The aim here is to find the biaxial strain in the (0001) plane at which the mean nearest-neighbour distance of ZrTa3Nb4N8 (P3m1) reaches 2.203 Å, to within 0.001 Å. This was done with calculations using PBE in VASP. For this part of the report, the only settings that could be modelled were -1, -0.5, 0, +0.5 and +1 %.

The first run, at 0 %, gives 2.212 Å. It is known that stretching a crystal usually moves its atoms apart. As the result up to this point was too high, this pointed towards −1 %, which gave 2.203 Å. This lies close enough to the target of 2.203 Å, and the search was therefore stopped after two runs.